### Finding the pressure at which Mg4Zn3O7 (R3m) reaches a target lattice parameter c

We look for the pressure at which Mg4Zn3O7 (R3m) has a lattice parameter c of 51.6881 Å. A difference of 0.0400 Å is allowed. The runs use PBE in VASP. The available settings are 0, 2, 4 and 8 GPa. Runs at any other setting are not possible.

The first run, at 0 GPa, gives 51.9136 Å. From physics we know that pressure usually shortens the lattice parameters. The current value is too high, so we move to 2 GPa. The result is 51.7026 Å. That is within the tolerance, so the search stops here.